Using GPAW 26.7.0 with HSE06@PBE, we calculate the band gap of 9 crystals that contain oxygen one at a time, until one reaches 2.34 eV within 0.08 eV. All crystal structures used here come from an earlier relaxation with LDA.

Below, every candidate appears with its known mean atomic mass.

| candidate | structure | mean atomic mass (u) |
|---|---|---|
| AlIn3O6 | R3 | 46.74 |
| SnSiO4 | I4_1md | 35.13 |
| SrCaPt3O8 | R3m | 64.69 |
| Ba2SrCaSn4O12 | I4/mmm | 53.46 |
| TaNbO5 | Pmn2_1 | 50.55 |
| HfWO5 | Pmn2_1 | 63.19 |
| Mg2SiGeO6 | R3 | 24.53 |
| SnSiO4 | P-42_1m | 35.13 |
| SnO2 | rutile | 50.24 |

The choice is guided by earlier results for crystals that contain oxygen: where the mean atomic mass is higher, the band gap is mostly smaller.

First up is SnSiO4 (P-42_1m): 4.18 eV. The value lies above the target. Next is Ba2SrCaSn4O12, whose mean atomic mass of 53.46 u is higher, and it gives 3.34 eV. Above target, so we choose a higher mean atomic mass. HfWO5 (63.19 u) gives 2.29 eV. The search is therefore over: this crystal meets 2.34 eV.